**Finding the pressure that gives Ti4Co7Ge6 (Im-3m) a chosen mean nearest-neighbour distance**

For Ti4Co7Ge6 (Im-3m), we search for the pressure that brings the mean nearest-neighbour distance to 2.412 Å, allowing a deviation of 0.002 Å. All runs use PBEsol in VASP. Only the following settings are available for runs: 0, 2, 4, 6 and 8 GPa.

At 0 GPa, the starting point, the result is 2.435 Å. The value so far is too high. Since pressure usually brings the atoms closer together, the next setting should be 4 GPa. The run at 4 GPa gives 2.419 Å. From a straight line through the last two points we estimate 5.8 GPa. The closest setting available is 6 GPa, giving 2.411 Å. The value falls within the tolerance, so no further runs are needed. In all, the search took three runs.